At which pressure does the volume per atom of CsPbI3 (cubic perovskite) reach 46.17 Å³, within 0.40 Å³? We answer this with LDA calculations in Quantum ESPRESSO 7.5. The calculations can be set up for the following settings and no others: 0, 2, 4 and 6 GPa.

The search begins at 6 GPa, with a result of 38.15 Å³. It is known that pressure lowers the volume per atom. The value so far is too low, so the next run uses 4 GPa, with a result of 40.00 Å³. The step helped but was too small. At 2 GPa the result is 42.43 Å³. The linear estimate from the last two runs is about -1.1 GPa. We use the closest setting, 0 GPa, and get 45.95 Å³. This falls within the tolerance. The search is complete after four runs.